**Which strain along [111] under uniaxial stress gives BP (zinc blende) the wanted phonon-limited hole mobility at 300 K**

The goal is the strain along [111] under uniaxial stress at which BP (zinc blende) has a phonon-limited hole mobility at 300 K of 2211 cm²/(V s), to within 200 cm²/(V s). Runs use PBEsol in Quantum ESPRESSO 7.5. For the mobility, the bands were fitted to HSE06 in VASP, and the electron–phonon couplings come from a GGA in Quantum ESPRESSO. The calculations can be run at -3, -2, -1 and 0 % and at no other settings.

A first run at 0 % yields 1020 cm²/(V s).

-1 % is tried next and gives 2251 cm²/(V s). It was the only direction left, because the first run used an extreme setting and its value was too low.

That is close enough to the target of 2211 cm²/(V s), and no further runs are needed.